Question: at which biaxial strain in the (001) plane does the density of AlN (rock salt) reach 4.059 g/cm³, within 0.010 g/cm³? Answered with WC calculations in SIESTA. Only the settings -3.6, -2.4, -1.2 and 0 % are open for runs.

Starting at −1.2 %, the result is 4.127 g/cm³. Current value: too high. It is known that stretching a crystal usually lowers its density. This points to 0 % as the next setting, and it gives 4.062 g/cm³. This meets the target within the tolerance, and no further runs are needed.